Which of the 10 crystals that contain carbon reaches a bulk modulus of 269 GPa, within 8 GPa? The candidates are calculated in turn with PET-OMat-S, using UPET.

The formation energy of each candidate is known from earlier calculations and is listed in the following table.

| candidate | formation energy (eV/atom) |
|---|---|
| Ge2Sn3C9 (R3m) | 0.99 |
| Zr3Al2W3C4 (P-3m1) | -0.43 |
| ZrHf2BCN (Pm) | -1.15 |
| Ti4WCN4 (P3m1) | -1.06 |
| ZrAlC2 (P4/mmm) | -0.04 |
| NbV2C (Cmcm) | -0.36 |
| HfNb2CN2 (Immm) | -1.09 |
| Si6Sn5C (Cm) | 0.27 |
| Tl4C3 (R-3m) | 1.55 |
| NbSi2Ge2C (Imm2) | 0.27 |

Earlier results for crystals that contain carbon show that those with a higher formation energy mostly have a lower bulk modulus. This guides the choice of the next candidate.

Starting with NbV2C, the bulk modulus is found to be 247 GPa. The result falls short of the target. The next candidate therefore has a lower formation energy: Zr3Al2W3C4 (-0.43 eV/atom), which gives 180 GPa. This departs from the rule of thumb: Zr3Al2W3C4 lies further from the target. The formation energy is thus not the only factor, and the search proceeds. Since the value lies below the target, HfNb2CN2 follows, with its lower formation energy of -1.09 eV/atom. It yields 264 GPa. With this value the target of 269 GPa is met within the tolerance, and this crystal is taken as the one sought.